We searched 11 films with (10-11) faces for an electron affinity of 3.43 eV within 0.10 eV, calculating one candidate at a time with r2SCAN in GPAW.

The table lists the band gap of each candidate, taken from earlier calculations.

| candidate | crystal structure | film | band gap (eV) |
|---|---|---|---|
| Ge(10-11) | P6_3/mmc | 7.6 Å, H-capped | 1.356 |
| BaCd2P2(10-11) | P-3m1 | 6.9 Å | 1.435 |
| LuInO3(10-11) | R-3 | 9.2 Å | 2.185 |
| BaCd2As2(10-11) | P-3m1 | 13.9 Å | 0.705 |
| MgAl2C2(10-11) | P-3m1 | 7.9 Å | 1.743 |
| TiO2(10-11) | P6_222 | 3.9 Å | 3.099 |
| Rb2CO3(10-11) | P6_3/mcm | 4.1 Å | 3.342 |
| CdTiO3(10-11) | R-3 | 17.4 Å | 3.175 |
| C(10-11) | R-3 | 7.1 Å, H-capped | 3.594 |
| CaZn2P2(10-11) | P-3m1 | 12.3 Å | 1.256 |
| CaZn2Sb2(10-11) | P-3m1 | 13.6 Å | 0.612 |

Following earlier results for films with (10-11) faces, in which a larger band gap mostly came with a smaller electron affinity, the choice is made accordingly.

First up is Rb2CO3(10-11): 0.35 eV. Too low. Next is BaCd2As2(10-11), with the smaller band gap of 0.705 eV, giving 3.79 eV. A straight line through the last two results puts the target at a band gap of about 0.981 eV. Closest among those left is CaZn2P2(10-11) (1.256 eV), which gives 3.77 eV. Above the target, hence BaCd2P2(10-11) next, whose band gap of 1.435 eV is larger. Result: 2.22 eV. By a straight line through the last two results, the target lies at a band gap of about 1.295 eV. The closest remaining crystal, Ge(10-11) (1.356 eV), gives 3.36 eV. That is within tolerance. This crystal is the one looked for, and the search ends.